# Dependence of the band gap of BiSbSe3 (single layer) on biaxial strain in its plane

At which biaxial strain in its plane does the band gap of BiSbSe3 (single layer) come to 0.838 eV, within a tolerance of 0.020 eV? This is established through calculations with LDA using SIESTA. The set of permitted settings comprises -1.2, 0, +1.2 and +2.4 % and nothing beyond these.

The first run, at 0 %, gives 0.701 eV. The value falls short of the target, but one run gives no indication of the direction to take. A second run at +2.4 % gives 0.463 eV.

The last two runs, joined by a straight line, indicate the target at roughly -1.4 %. The closest setting that can be used is -1.2 %, where the result is 0.832 eV. With this result the target of 0.838 eV is met within the tolerance, and the search is complete.